Question: which of 14 films that contain oxygen reaches an electron affinity of 5.19 eV, within 0.20 eV? I answer it one calculation at a time, with r2SCAN in VASP.

Each candidate's band gap, taken from earlier calculations, is shown below.

| candidate | crystal structure | film | band gap (eV) |
|---|---|---|---|
| ZrO2(100) | P4_2/mnm | 9.7 Å | 4.45 |
| Li3Al2GaO6(010) | C2/m | 12.8 Å | 4.18 |
| SnSiO4(010) | Cmmm | 16.1 Å | 2.16 |
| LaCuO2(11-20) | R-3m | 9.6 Å | 2.14 |
| LiTaO3(11-20) | R3c | 7.8 Å | 3.58 |
| HfTiO4(100) | Pmma | 5.8 Å | 2.72 |
| Li2MgZrO4(100) | I-4m2 | 8.4 Å | 4.35 |
| TaCrO4(110) | I4_1md | 9.3 Å | 1.71 |
| PbO2(100) | rutile | 12.5 Å | 0.38 |
| CaLi2SiO4(100) | I-42m | 7.6 Å | 4.20 |
| TaNO(110) | P2_1/c | 3.5 Å | 2.03 |
| RbSrCO3F(11-20) | P-6m2 | 5.3 Å | 4.23 |
| SiGeO4(001) | P2_1 | 14.1 Å | 3.49 |
| LiGaO2(010) | Pna2_1 | 9.6 Å | 3.36 |

Previous results for films that contain oxygen link band gap and electron affinity. Those with a larger band gap mostly have a smaller electron affinity, and I choose on that basis.

The first calculation, for SiGeO4(001), gives 4.89 eV. Too low a result was obtained, and the next candidate, LiGaO2(010), was picked for its smaller band gap of 3.36 eV. Its result is 3.38 eV. LiGaO2(010) went the wrong way, contrary to the rule of thumb. The band gap does not decide everything. The search goes on. We fall short of the target, so the next candidate is LaCuO2(11-20), with a smaller band gap of 2.14 eV. Its result is 1.34 eV. The rule of thumb fails for LaCuO2(11-20): its result moved away from the target. The band gap alone is not enough. I continue. To bring the value up, I go to a crystal with a smaller band gap: PbO2(100) (0.38 eV). It gives 7.51 eV. That is above the target. Next is TaNO(110), with a larger band gap of 2.03 eV. Result: 3.87 eV. The last two results, joined by a straight line, point to a band gap of about 1.43 eV. I pick TaCrO4(110), at 1.71 eV, and get 5.14 eV. So this is the one, and I stop here.